Here's the question: at which strain along [100] under uniaxial stress does the volume per atom of Zn8Cd2TeSeS8 (Pm) reach 21.31 Å³, to within 0.01 Å³? We answer it with PBEsol calculations in VASP. The runs available to us cover -1.5, -0.75, 0, +0.75 and +1.5 %, and nothing in between.

Starting with +1.5 %, the result is 21.56 Å³.

With the value too high, and given that stretching a crystal usually gives it more volume, the next setting to try is 0 %. It gives 21.43 Å³.

Drawing a straight line through these two points, the target falls at roughly −1.38 %. We go to −1.5 %, the closest setting we can use, and get 21.31 Å³.

So we are within the tolerance of the target and can stop here.